## Which of the crystals that contain lithium has the wanted elastic constant C11?

Which of 14 crystals that contain lithium has an elastic constant C11 of 201.67 GPa, to within 4.00 GPa? We calculate the elastic constant C11 for one candidate at a time, using SevenNet-l3i5 in SevenNet 0.13.0. We start from what earlier calculations have already established, namely the mean nearest-neighbour distance of each candidate, given in the table that follows.

| candidate | structure | mean nearest-neighbour distance (Å) |
|---|---|---|
| Li2VSe2 | P-4m2 | 2.55 |
| Li2TaNbSe6 | R-3 | 2.60 |
| LiSbTeSe | P3m1 | 2.89 |
| LiZr4CuS8 | F-43m | 2.41 |
| LiAlSi | P4/nmm | 2.64 |
| Li2NbVS6 | R3 | 2.31 |
| Li5Br4Cl | I4/mmm | 2.65 |
| LiScF4 | R-3m | 2.12 |
| LiPd | WC type | 2.64 |
| CaLi2Mn3O8 | R-3m | 1.93 |
| Li6SeC | R-3m | 2.27 |
| Sr3LiSbO6 | R-3c | 2.17 |
| LiZn2Tl | I4/mmm | 2.87 |
| LiMgF3 | cubic perovskite | 2.12 |

Earlier results for crystals that contain lithium show that mean nearest-neighbour distance and elastic constant C11 mostly move in opposite directions, so that a larger mean nearest-neighbour distance tends to go with a smaller value of elastic constant C11. We use this to guide the choice among the candidates. For LiAlSi, our first candidate, the result is 71.86 GPa. This is too low, so we turn to a crystal with a smaller mean nearest-neighbour distance: CaLi2Mn3O8, whose mean nearest-neighbour distance is 1.93 Å. It gives 202.60 GPa. With this result the search ends, since the crystal matches the target of 201.67 GPa.